Here the question is which of 9 films that contain mercury gives an electron affinity of 4.93 eV. A deviation of 0.06 eV is allowed. The electron affinity is calculated candidate by candidate, using PBEsol in the unnamed plane-wave code. Each candidate's mean nearest-neighbour distance comes from an earlier calculation. The table gathers these values.

```
candidate,crystal structure,film,mean nearest-neighbour distance (Å)
Ag2HgGeSe4(100),I-42m,14.7 Å,2.453
Zn2Hg3Te4Se(11-20),R3m,6.6 Å,2.620
KHgAs(11-20),P6_3/mmc,9.0 Å,2.776
ZnHgTeSe(11-20),R3m,6.5 Å,2.498
Cd4HgTe4Se(100),Imm2,6.8 Å,2.707
HgCdTe2(11-20),P3m1,4.6 Å,2.727
ZnHgS2(10-10),P6_3mc,3.4 Å,2.288
Cd3HgGe4N8(010),–,"14 Å, Hg at the surface",1.928
Mg2CdHgTe4(11-20),P3m1,11.4 Å,2.759
```

The choice is guided by earlier results. In films that contain mercury, the mean nearest-neighbour distance and the electron affinity mostly move in opposite directions. A larger mean nearest-neighbour distance points to a smaller electron affinity.

The first calculation is for Zn2Hg3Te4Se(11-20). It gives an electron affinity of 4.02 eV.

This lies below the target. A smaller mean nearest-neighbour distance should help. ZnHgS2(10-10) is taken next, with a mean nearest-neighbour distance of 2.288 Å. The result is 4.12 eV.

The value is too low. The next crystal, Cd3HgGe4N8(010), has a smaller mean nearest-neighbour distance: 1.928 Å. It gives 4.95 eV.

This crystal meets the target of 4.93 eV. The search is complete.